## Searching crystals that contain niobium for a target maximum zone-centre phonon frequency without LO shift

The search is among 13 crystals that contain niobium. The target is a maximum zone-centre phonon frequency without LO shift of 702 cm⁻¹, within 20 cm⁻¹. Calculations are made singly, with PBE in VASP. The mean atomic mass is already known for each candidate. It is listed below.

| candidate | structure | mean atomic mass (u) |
|---|---|---|
| Ta2Nb3N5 | C2 | 71.1 |
| NbMo | P4/mmm | 94.4 |
| Nb2Se5 | C2/m | 83.0 |
| NbGeO4 | Cmmm | 38.3 |
| Nb2CS | Imm2 | 57.5 |
| Nb2N | CdI2 type | 66.6 |
| NbAlC2 | P6_3mc | 36.0 |
| LiNbMoO6 | R3 | 32.4 |
| Nb2MoCN2 | P-6m2 | 53.6 |
| NbAlW2 | Heusler | 121.9 |
| TaNbN2 | Amm2 | 75.5 |
| KNbSe2 | P6_3/mmc | 72.5 |
| NbAl | WC type | 59.9 |

The choice is guided by earlier results for crystals that contain niobium. In these, a higher mean atomic mass mostly went with a lower maximum zone-centre phonon frequency without LO shift.

The search begins with TaNbN2. It gives 576 cm⁻¹.

This is too low. So a crystal with a lower mean atomic mass is taken next: NbAl, with 59.9 u. It gives 332 cm⁻¹.

The result for NbAl does not follow the rule of thumb. It is further from the target. More than the mean atomic mass must matter. The search continues. Since the value is too low, we pick LiNbMoO6, whose mean atomic mass is lower at 32.4 u. The result is 920 cm⁻¹.

A straight line through the last two results puts the target at a mean atomic mass of about 42.6 u. Of the crystals left, NbGeO4 comes nearest, with 38.3 u. It gives 701 cm⁻¹.

With this crystal, the search is complete after four runs.